The task is to find, among 8 crystals of space group P6_3/mmc, a crystal with a quasiparticle mass enhancement of 1.066 to within 0.020. Each candidate is calculated in turn with PBEsol+DMFT in w2dynamics 1.1.5 on the bands of Quantum ESPRESSO 7.5. All structures had previously been relaxed with r2SCAN+D3(BJ), a different method from the one used for the properties. The calculations assume a paramagnet at 600 K. Earlier calculations provide the maximum instantaneous d-shell moment for every candidate, as summarised below.

\begin{tabular}{lr}
\hline
candidate & max. instantaneous moment of a d shell (μB) \\
\hline
TiTe2 & 1.52 \\
VS2 & 1.81 \\
TiS2 & 1.45 \\
NbS2 & 1.69 \\
TiSe2 & 1.47 \\
VSe2 & 1.87 \\
NbSe2 & 1.71 \\
VTe2 & 2.01 \\
\hline
\end{tabular}

Among crystals of space group P6_3/mmc, a larger maximum instantaneous d-shell moment has mostly gone with a larger quasiparticle mass enhancement in earlier results, which helped direct the search.

1. For the first candidate, VTe2, the calculation gives 1.818.
2. The result is above the target, so TiSe2, with a smaller maximum instantaneous d-shell moment of 1.47 μB, is calculated next and gives 1.085.

Its value matches the target of 1.066 within the tolerance, so this crystal is the one the search was looking for.